# Finding the right strain along [100] under uniaxial stress for the mean nearest-neighbour distance of Al2Ga2AsP3 (Pm)

In this part we want to find the strain along [100] under uniaxial stress at which the mean nearest-neighbour distance of Al2Ga2AsP3 (Pm) reaches 2.3838 Å, within 0.0004 Å. To answer this we ran calculations with PET-MAD-S 1.6 in UPET 0.3.1. Our choice was restricted to the settings we could actually run, which were 0, +1.2, +2.4 and +3.6 %.

The first run, at 0 %, gives 2.3759 Å. Since stretching a crystal usually moves its atoms apart and our value was too low, it made sense to try +2.4 % next. That run gave 2.3824 Å. Since the last step helped but did not reach the target, we continued to +3.6 %, which gives 2.3840 Å. That lies within the tolerance of the target, so no more runs are needed.